# Searching among crystals that contain silicon for a given band gap

Our task is to find, among 9 crystals that contain silicon, a crystal whose band gap equals 2.4 eV within 0.1 eV. Calculations with HSE06 in VASP are carried out for one candidate at a time. The structures on which these results rest had been relaxed with rVV10 beforehand. The mean atomic mass of each candidate is already known and is listed below.

```
candidate	structure	mean atomic mass (u)
Si3Ge2SnC6	P-62m	35.0
Si3GeSn2C6	P-62m	38.9
Cr2SiGeTe6	R3	97.0
SiSnC2	P-6m2	42.7
Cr2SiGeS6	R3	39.7
GeSiC2	P-6m2	31.2
Si2GeC	P-6m2	35.2
Cr2SiGeSe6	R3	67.9
Si4Sn4Te9S3	P1	91.6
```

The choice is guided by a tendency seen in earlier results for crystals that contain silicon: a higher mean atomic mass mostly goes with a smaller band gap.

We begin with Cr2SiGeS6, for which the calculation gives 1.8 eV. This is too low, so a crystal with a lower mean atomic mass is taken next: GeSiC2, with a mean atomic mass of 31.2 u. It gives 2.3 eV. This meets the requirement, and the search is complete after two runs.